Our task is to find the biaxial strain in the (100) plane at which TiTaO4 (Cmmm) has a volume per atom of 11.294 Å³, within 0.020 Å³. We shall do this by running PBEsol calculations in VASP. We are limited to a fixed set of settings here, namely -1, -0.5, 0, +0.5 and +1 %, so no other values can be chosen.

Starting at -0.5 %, we obtain 11.013 Å³. So far the value is too low. Since stretching a crystal usually gives it more volume, the next setting to try is 0 %, which gives 11.104 Å³. A straight line through the last two runs reaches the target at about +1.04 %. The nearest setting available is +1 %, which gives 11.287 Å³. This lies within the tolerance, so the search is finished after three runs.